Finding the strain along [11-20] under uniaxial stress at which SiC (P6_3mc) reaches a target volume per atom

At which strain along [11-20] under uniaxial stress does the volume per atom of SiC (P6_3mc) come to 10.438 Å³, within 0.020 Å³? This was determined from LAK calculations in VASP 6.6.1. Only the settings -2, -1, 0, +1 and +2 % are accessible in the present set of runs.

Our initial setting of -1 % gives 10.324 Å³. At this stage the result was too low. It is known that stretching a crystal usually gives it more volume, so 0 % was chosen next, giving 10.404 Å³. Continuing beyond the previous setting to +1 % gives 10.483 Å³. Neither 0 % nor +1 %, which are neighbouring settings, gives a result within the tolerance, although the target of 10.438 Å³ lies between their values. The closest result is that of 0 %, namely 10.404 Å³. A linear estimate between the two points gives about +0.4 %.